## Adjusting share of Li replaced by Cu to reach a target gap between filled and empty levels in LiNbO3 (R3c)

The aim is to find the share of Li replaced by Cu at which the gap between filled and empty levels of LiNbO3 (R3c) reaches 5.12 eV, within 0.10 eV, using HSE06 calculations in the unnamed plane-wave code. For now, the runs are limited to the settings 0, 7.14, 12.5 and 25 %.

The search begins at 25 %, which gives 2.72 eV. Too low at the extreme setting means the remaining settings are all on one side. The next run uses 12.5 % and returns 2.98 eV. The last change moved toward the target without reaching it, and 7.14 %, further on, gives 3.03 eV.

Not far enough yet. Continuing in the same direction to 0 % gives 5.13 eV. Being within the tolerance, this result concludes the search. Between the runs, an interpolation puts exactly 5.12 eV at about 0.03 %.